# Step by step: reaching a chosen volume per atom in MgGeO3 (Cmcm) by changing the biaxial strain in the (010) plane

Here we search for the biaxial strain in the (010) plane that gives MgGeO3 (Cmcm) a volume per atom of 9.583 Å³, with a tolerance of 0.030 Å³, by running rMS-RPBEl calculations in VASP. Runs are available at -2, -1, 0, +1 and +2 % and at no other settings.

Our starting point is 0 %, which gives 9.404 Å³. The value so far is too low. We know that stretching a crystal usually gives it more volume, so the next setting to try is +2 %. It gives 9.720 Å³. A linear estimate from the last two runs points to about +1.1 %. The nearest setting available is +1 %, and there the result is 9.562 Å³. That result is close enough to 9.583 Å³, and we can stop.